Among 8 crystals of space group Fm-3m I want to find one with a maximum atomic spin moment of 2.6 μB, within 0.1 μB. The maximum atomic spin moment is computed with MS2 in GPAW for one candidate after another. I should add that the structures themselves were relaxed earlier with PBEsol, not with the method used for these values.

Here is the density of states near the Fermi level of each candidate, as found in earlier calculations.

```
candidate	DOS within 0.2 eV of the Fermi level (states/eV per atom)
Cs2MnTlCl6	0.216
GaFe3	0.954
Cs2MnTlH6	0.128
Fe3Si	0.671
Cs2MnTlF6	0.343
K2MoCl6	0.580
Fe3Sn	0.853
ZrFeF6	0.786
```

Within crystals of space group Fm-3m, earlier results point to a trend: the density of states near the Fermi level and the maximum atomic spin moment mostly move in opposite directions. I choose the next candidate with this in mind. Starting with ZrFeF6, I get 3.6 μB. Too high, then. I move to GaFe3, whose density of states near the Fermi level is higher at 0.954 states/eV per atom, and get 2.3 μB. A straight line through the last two results puts the target at a density of states near the Fermi level of about 0.915 states/eV per atom. Of the crystals left, Fe3Sn comes nearest, at 0.853 states/eV per atom, and it gives 2.6 μB. This is near enough to 2.6 μB, and I take this crystal as the one sought.